In this example we ask at which pressure the lattice parameter c of NiRuSi4 (R-3m) reaches 19.282 Å, within 0.010 Å. We answer the question with calculations using r2SCAN in VASP. The available settings are limited to 0, 2.5, 5 and 7.5 GPa, and the answer must be sought among these.

To begin with, we try 0 GPa, and the result is 19.436 Å. Our result is too high, and we use what is known to decide the next step. As pressure usually shortens the lattice parameters, the appropriate setting is 5 GPa. With it we obtain 19.281 Å. The result meets the target of 19.282 Å within the tolerance, and no further runs are needed.